The target is an effective hole mass of 0.31 mₑ, with a tolerance of 0.01 mₑ. The candidates are 9 crystals that contain phosphorus. The effective hole mass comes from MS2 calculations in VASP 6.6.1, one crystal at a time. Before these calculations, each structure had been relaxed with PBEsol.

Earlier calculations give the minimum direct gap of each candidate. They are listed below.

| candidate | minimum direct gap (eV) |
|---|---|
| AlGaInP3 (Imm2) | 1.941 |
| Ga3InP4 (R3m) | 1.521 |
| AlIn3SbP3 (R3m) | 0.645 |
| B2PN (P-4m2) | 0.784 |
| MgGeP2 (Pna2_1) | 2.058 |
| AlInSbP (P3m1) | 0.476 |
| Al5As4P (I-4m2) | 1.913 |
| B5As2P3 (R3m) | 3.065 |
| BPC2 (Pmm2) | 1.293 |

Earlier data on crystals that contain phosphorus link the minimum direct gap to the effective hole mass. A larger minimum direct gap there mostly means a larger effective hole mass. This directs the search. Starting with BPC2 gives 0.26 mₑ. The value falls short. Moving to a larger minimum direct gap, the next candidate is MgGeP2 (2.058 eV). It gives 0.40 mₑ. By a straight line through the last two results, the target lies at a minimum direct gap of about 1.566 eV. Among those not yet calculated, Ga3InP4 is closest, with 1.521 eV. Its result is 0.28 mₑ. The last two points, joined by a straight line, reach the target near a minimum direct gap of 1.655 eV. Al5As4P is the nearest candidate left (1.913 eV). It gives 0.31 mₑ. That is close enough to 0.31 mₑ. This crystal is the one looked for.